We want the band gap of LiYO2 (P2_1/c) to come to 4.049 eV, give or take 0.010 eV, by changing the biaxial strain in the (001) plane. Each run is a calculation with vdW-DF-cx in Quantum ESPRESSO 7.5. A relaxation with PBE preceded these calculations and provided the crystal structures. Only the following settings are available for runs: -2.4, -1.2, 0, +1.2 and +2.4 %.

The run at -1.2 % comes first and gives 4.227 eV. We are above the target and do not yet know in which direction the value falls, so a second run is made at +1.2 %. It yields 4.112 eV.

If the value changes linearly, the target lies at about +2.5 %. So we take +2.4 %, the nearest setting, and find 4.046 eV. We can stop here: at +2.4 % the value is 4.046 eV, close enough to the target of 4.049 eV.